The task was to find a crystal with a formation energy of −0.986 eV/atom, within 0.100 eV/atom, among 9 crystals that contain yttrium. Calculations used r2SCAN in the unnamed code, one crystal after another.

Earlier work had computed the volume per atom for all candidates. The values follow.

| candidate | structure | volume per atom (Å³) |
|---|---|---|
| Y2O3 | Pnma | 12.8 |
| Y4Sb2S3 | P-43m | 34.0 |
| YNbO4 | P4/nbm | 12.2 |
| YTaN2 | P6_3/mmc | 12.1 |
| Y6ScAlN8 | C2/m | 13.5 |
| Y6O | P-31m | 27.9 |
| YSc2Al2N5 | R3m | 10.8 |
| YGe | Cmcm | 22.7 |
| YTiTa2O8 | C2 | 11.4 |

For crystals that contain yttrium, earlier data linked volume per atom and formation energy. A larger volume per atom mostly came with a higher formation energy. That guided which candidate we tried.

The search began with YTiTa2O8, which gave −3.278 eV/atom. That was too low. So a crystal with a larger volume per atom came next: Y6O, with 27.9 Å³. It gave −0.872 eV/atom. This was too high. We picked YGe, with a smaller volume per atom of 22.7 Å³. The result was −0.996 eV/atom. The crystal matched the target. We stopped here.